For LuNbO4 (P-4m2), the question was at which pressure its density would equal 9.25 g/cm³, within 0.04 g/cm³. It was answered with PBEsol calculations run in VASP. Only 0, 5, 10 and 20 GPa were available as settings for the runs.

The starting point was 5 GPa, where the value came out as 8.68 g/cm³. At this point the result was too low. It is known that pressure raises the density, so the search moved to 10 GPa. This gave 8.88 g/cm³. The straight line through the two latest points met the target at about 19.2 GPa. At 20 GPa, the nearest available setting, the result was 9.23 g/cm³. This met the target within the tolerance. In all, three runs were made.